Goal: among 12 films that contain arsenic, one with an electron affinity of 4.02 eV, within 0.04 eV. I run PBEsol in VASP 6.6.1 on the candidates one after the other. Earlier calculations give the following band gaps for the candidates:

```
candidate            crystal structure                    film  band gap (eV)
In6AsP5(010)                        Cm                   6.3 Å           0.43
In2AsN(110)                          –   9 Å, N at the surface           0.17
Na3AsS4(001)                     I-43m                  10.5 Å           1.78
EuZn2AsP(11-20)                   P3m1                   4.1 Å           0.25
Cd2Si2AsP3(11-20)                    –  8 Å, As at the surface           0.48
Al2Ga3Sb3As2(010)                   Cm                   8.4 Å           0.74
Al2BAs3(11-20)                    P3m1                   9.5 Å           0.51
AlGaAsP(11-20)                    P3m1                   3.9 Å           1.90
Ga5SbAs4(11-20)                    R3m                   4.1 Å           1.36
Ga3InSbAs3(010)                     Cm                  10.4 Å           0.62
Ga5Sb4As(100)                      I-4                  14.3 Å           0.60
Ga2In3Sb2As3(11-20)                R3m                   4.3 Å           1.28
```

For films that contain arsenic, earlier results suggest that when the band gap is larger, the electron affinity is mostly smaller. That guides my next pick. Candidate 1 is Ga3InSbAs3(010). Result: 4.22 eV. Above target. Next candidate: Al2Ga3Sb3As2(010), band gap 0.74 eV, which is larger. It gives 4.12 eV. The result is above the target, so I picked Ga2In3Sb2As3(11-20), with a larger band gap of 1.28 eV. Result: 3.74 eV. The search turns up nothing further. What I have so far, together with the rule behind the search, places the wanted band gap between 0.74 eV and 1.28 eV. I have no untried candidate in that range. My closest result remains 4.12 eV, for Al2Ga3Sb3As2(010).